Biaxial strain in the (001) plane needed to reach a target density in NiSi (Pnma)

At which biaxial strain in the (001) plane does the density of NiSi (Pnma) reach 6.09 g/cm³, within 0.01 g/cm³? This is answered here by calculations with r2SCAN in VASP. Calculations are available only at the following settings: -1.5, -1, -0.5 and 0 %.

The search starts at 0 %, and the value there is 6.06 g/cm³. Because stretching a crystal usually lowers its density, a result that is too low tells us which side to search on. The next run uses -0.5 % and gives 6.09 g/cm³. That result is close enough to the target of 6.09 g/cm³, and no further runs are needed.